Which of 13 crystals that contain chromium has a maximum atomic spin moment of 3.095 μB, within 0.050 μB? We calculate the maximum atomic spin moment for one candidate at a time, with r2SCAN in the unnamed code. For each candidate, earlier calculations provide the volume per atom. We list these values below.

| candidate | volume per atom (Å³) |
|---|---|
| NaCrSe2 (R-3m) | 20.7 |
| TaCrMoC3 (P3m1) | 10.2 |
| ScCrO3 (R3c) | 10.5 |
| Cr2FeS4 (spinel) | 17.6 |
| KCrO2 (C2/m) | 11.9 |
| Ca2Cr2O5 (P4/mmm) | 11.8 |
| ZrCrN2 (P4/mmm) | 10.9 |
| Ti2CrN3 (Immm) | 9.3 |
| Cr3Fe3Sn2 (P-6m2) | 14.2 |
| CrPd4 (I4/m) | 14.8 |
| CrGaCo2 (Heusler) | 11.4 |
| Na3CrI6 (P-31c) | 36.7 |
| Cr2Pd3Pt3 (Fmmm) | 14.7 |

Earlier results for crystals that contain chromium show that those with a larger volume per atom mostly have a larger maximum atomic spin moment. We use this to guide the choice.

First we calculate NaCrSe2. We get 2.973 μB. Below the target. Next comes Na3CrI6, with a larger volume per atom of 36.7 Å³. It gives 3.119 μB. This crystal fits the target of 3.095 μB. We end the search here.